**Target phonon-limited resistivity at 300 K within a set of crystals of space group F-43m**

This report tracks a search among 16 crystals of space group F-43m for a phonon-limited resistivity at 300 K of 33.0 μΩ cm within 2.0 μΩ cm, using r2SCAN in the unnamed code, one candidate per run.

Earlier calculations have already provided the Drude plasma energy of every candidate:

```
candidate,Drude plasma energy (eV)
Cu4PdSn,6.1
ZrZnNi4,2.9
Cu4AuSn,7.3
TaVRuW,3.2
TiNbRuMo,5.8
TiCu4Ir,3.2
GaAgPtRu,5.2
TaW2Mo,7.1
TiNbMo2,7.5
AlAgPtRu,5.2
TiNiWMo,4.7
TiAlCuIr,3.9
HfTaAl4,4.3
TiAlNiCu,3.3
TiAlIrW,4.9
NbWMo2,7.5
```

For crystals of space group F-43m, earlier results link a higher Drude plasma energy mostly to a lower phonon-limited resistivity at 300 K. The next candidate is chosen accordingly.

We start with TaW2Mo. Its phonon-limited resistivity at 300 K comes out as 4.6 μΩ cm.

This is too low, so next is a crystal with a lower Drude plasma energy: HfTaAl4, with 4.3 eV. It gives 18.5 μΩ cm.

The result is below the target, so the next candidate has a lower Drude plasma energy. ZrZnNi4, at 2.9 eV, gives 31.9 μΩ cm.

The target of 33.0 μΩ cm is met, and the search ends with this crystal.